There are 11 candidates, all crystals that contain silver. The goal is a density of states near the Fermi level of 1.30 states/eV per atom, with a tolerance of 0.02 states/eV per atom. Calculations use PBEsol in GPAW, one crystal at a time. Known values of the mean nearest-neighbour distance, from earlier calculations, are as follows:

| candidate | structure | mean nearest-neighbour distance (Å) |
|---|---|---|
| Ti6AgIr | Pm-3 | 2.536 |
| InAg7AuBi | Pm | 2.862 |
| AgAu3 | Cu3Au type | 2.891 |
| Ag3As | Pmm2 | 2.861 |
| Al2CoAg | P4/mmm | 2.545 |
| Ag2PSe | R-3m | 2.606 |
| GaAg | CsCl type | 2.798 |
| Cu2AgBi | F-43m | 2.824 |
| AgMo | Cmme | 2.674 |
| Ti3Ag5 | P4/mmm | 2.788 |
| Ga2Cu3Ag3 | P-6m2 | 2.675 |

The choice is guided by earlier results for crystals that contain silver. There, a larger mean nearest-neighbour distance usually means a lower density of states near the Fermi level.

1. AgAu3 is calculated first. It gives 0.27 states/eV per atom.
2. This undershoots. The search turns to Ti6AgIr, whose mean nearest-neighbour distance is smaller at 2.536 Å. The result is 1.31 states/eV per atom.

This crystal meets the target of 1.30 states/eV per atom. The search stops.